Runs with PBEsol in Quantum ESPRESSO 7.5 are used to determine the share of Ti replaced by Nb at which TiH2 (fluorite) has a density of 6.80 g/cm³, within 0.10 g/cm³. Runs can be carried out at 0, 25, 50, 75 and 100 %, and nowhere in between.

Starting at 0 %, the result is 3.96 g/cm³. A value below the target from the first run, taken at an end of the range, leaves only one direction open. Next in that direction is 50 %, with a result of 5.47 g/cm³. A linear estimate from the last two runs puts the target at roughly 94 %. The closest setting available is 100 %, and it gives 6.85 g/cm³. The result is within the tolerance, and no further runs are needed.